To find the crystal among 12 crystals of three elements whose bulk modulus is 121.4 GPa, within 6.0 GPa, the candidates were calculated one by one with SevenNet at the SevenNet-0 level.

The volume per atom of each candidate is already known from earlier calculations and is listed in the table below.

```
candidate	structure	volume per atom (Å³)
Al2CuPt	P3m1	15.1
GdPtBi	P4_2/mmc	26.7
LiTaO2	P6_3/mmc	9.8
NiAgIr2	P4mm	14.3
VSbO4	I-4m2	13.0
NaAgF3	cubic perovskite	16.4
Al6Co2Ni	P-3m1	14.9
Fe3Co2Pd	P-3m1	12.1
MnFeCo6	P4/mmm	10.9
Ca2PbH6	P-3m1	13.4
Si3CO8	C2	12.4
LuCuO3	cubic perovskite	10.5
```

Previous results for crystals of three elements reveal a tendency for a larger volume per atom to accompany a lower bulk modulus, and the candidates were chosen with this in mind.

Starting with Al6Co2Ni, the bulk modulus comes out as 132.3 GPa. This is too high, so the next candidate should have a larger volume per atom: Al2CuPt, with a volume per atom of 15.1 Å³, which gives 118.8 GPa. As this falls within the allowed deviation from 121.4 GPa, this crystal is the one that was sought, and the search stopped here.